### Mean nearest-neighbour distance of HfN (NiAs type) as a function of thickness of a film with (10-10) faces

Target: mean nearest-neighbour distance of HfN (NiAs type) at 2.235 Å ± 0.002 Å. Variable: thickness of a film with (10-10) faces. Method SevenNet-0, program SevenNet. Runs are available only at 5.4, 8.1, 10.8 and 13.5 Å.

Run 1, at 8.1 Å: 2.232 Å. Too low. One run does not show the direction, so a second run at 5.4 Å: 2.205 Å. Further from the target after the last step. Other side, at 10.8 Å, gives 2.236 Å. That meets the tolerance. No further runs needed.